A wanted ionisation energy and where to find it among films with (110) faces

The question is which of 9 films with (110) faces has an ionisation energy of 5.188 eV within 0.050 eV. To answer it, we calculate the ionisation energy with PBE in GPAW with local orbitals, taking the candidates one by one. Before starting, we list the band gap of each candidate, which is known from earlier calculations.

```
candidate,crystal structure,film,band gap (eV)
LiI(110),rock salt,6.4 Å,3.1
Pb2ClOF(110),Cmme,10.6 Å,2.7
CuInS2(110),I-42d,5.9 Å,0.9
Mg2Pb(110),antifluorite,4.9 Å,0.2
In2Se3(110),Imm2,7.7 Å,1.5
Sn2TeS3(110),Imm2,10.9 Å,0.1
GeSn(110),zinc blende,"6.6 Å, H-capped",0.9
MgSnAs2(110),I-42d,6.5 Å,0.5
BaCaCl4(110),–,"10 Å, Ca at the surface",4.3
```

Among films with (110) faces, a larger band gap has mostly gone together with a higher ionisation energy in earlier results. We use this trend to decide which candidate to try next.

We start with Mg2Pb(110), whose ionisation energy comes out as 3.603 eV.

As the last result is too low, we pick LiI(110), whose band gap of 3.1 eV is larger, and find 5.206 eV.

The result lies close enough to the target of 5.188 eV, and this crystal is therefore the one sought.